Tuning the lattice parameter a of NiAg2Sn (Heusler) by pressure

This search finds the pressure that brings the lattice parameter a of NiAg2Sn (Heusler) to 6.3435 Å, with a tolerance of 0.0090 Å. All runs were done with PBEsol in VASP 6.6.1. Only the settings 0, 3, 6 and 12 GPa can be used here, so any value in between has to be judged from these runs.

A first calculation at 0 GPa returns 6.3905 Å. The current value is too high, and pressure usually shortens the lattice parameters. This points to 6 GPa as the next setting. The run gives 6.2956 Å. From a linear estimate through the last two points, the target should be reached at roughly 3.0 GPa. Running at the nearest setting, 3 GPa, gives 6.3400 Å. This is acceptably close to the target of 6.3435 Å, so the search is complete.

Below is the complete list of runs, kept in the order in which they were done.

```
pressure (GPa)   a (Å)
0               6.3905
6               6.2956
3               6.3400
```